The question was which of 10 crystals that contain magnesium reaches a lattice thermal conductivity at 300 K of 4.61 W/(m K) within 0.50 W/(m K), and we answered it by calculating one candidate at a time with PET-OMAD-S in UPET.

The table below lists the transverse speed of sound of each candidate, as known from earlier calculations.

| candidate | structure | transverse speed of sound (km/s) |
|---|---|---|
| MgHg2S3 | I-4m2 | 1.6 |
| MgCd2Se3 | P3m1 | 1.7 |
| MgCd2S3 | P3m1 | 2.0 |
| MgSnB2O6 | R-3 | 4.4 |
| Mg2GaIn3O8 | R-3m | 3.2 |
| Mg2Cd2HgTe5 | R3m | 1.4 |
| CaMg3O4 | Pm-3m | 5.6 |
| SrMg2Sb2 | P-3m1 | 2.4 |
| MgCd2Te3 | P3m1 | 1.5 |
| MgZn2S3 | P3m1 | 2.7 |

In earlier results for crystals that contain magnesium, the lattice thermal conductivity at 300 K was mostly higher where the transverse speed of sound was higher. The search uses this as a guide.

The first candidate is MgCd2S3, whose lattice thermal conductivity at 300 K comes out as 9.28 W/(m K).

The result exceeds the target, so the next choice was Mg2Cd2HgTe5, with its lower transverse speed of sound of 1.4 km/s. It gives 1.71 W/(m K).

Joining the last two results by a straight line suggests a transverse speed of sound of roughly 1.6 km/s. The closest remaining candidate is MgHg2S3, at 1.6 km/s, which yields 1.28 W/(m K).

The outcome for MgHg2S3 runs against the rule of thumb, showing that the transverse speed of sound does not account for everything. The search continued. Since the result is too low, we chose MgCd2Se3, whose transverse speed of sound is higher at 1.7 km/s, and obtained 4.63 W/(m K).

This lies within the tolerance around the target of 4.61 W/(m K), so this crystal is the one sought, found after four runs.